Exercise: tuning the density of Ni3Si (Cu3Au type) through the pressure

The density of Ni3Si (Cu3Au type) depends on the pressure. We look for the pressure at which it equals 8.22 g/cm³, within 0.01 g/cm³. All runs use PET-MAD-S 1.6 in UPET. Only the settings 0, 1.5, 3 and 6 GPa are available for the calculations.

A first calculation at 0 GPa yields 8.15 g/cm³. The value so far is too low. We know that pressure raises the density. This tells us which side to search. The next setting is 3 GPa, and it gives 8.26 g/cm³.

A straight line through the last two runs reaches the target at about 1.9 GPa. The nearest available setting is 1.5 GPa. It gives 8.20 g/cm³. The results for 1.5 GPa and 3 GPa lie on either side of 8.22 g/cm³. These two settings are neighbours. Neither is within the tolerance. We therefore keep 1.5 GPa, whose result is 8.20 g/cm³. The target would be reached at about 2.0 GPa on a straight line between them.